Finding the biaxial strain in the (10-10) plane that gives Re (hcp) the wanted density

The density of Re (hcp) depends on the biaxial strain in the (10-10) plane. Target: 20.434 g/cm³, tolerance 0.080 g/cm³. Each run is a PBEsol calculation in the unnamed code. We can run at -3, -1.5, 0, +1.5 and +3 % and at no other setting.

First run, at -3 %: 21.989 g/cm³. Current result: too high. From physics, stretching a crystal usually lowers its density. So the search moves to -1.5 %. Result: 21.620 g/cm³. A straight line through the last two runs reaches the target at about +3.3 %. The nearest available setting is +3 %. It gives 20.479 g/cm³. This falls within the tolerance, and the search is done.

The table gives every run described above, in order of execution.

| strain (%) | density (g/cm³) |
|---|---|
| -3 | 21.989 |
| -1.5 | 21.620 |
| 3 | 20.479 |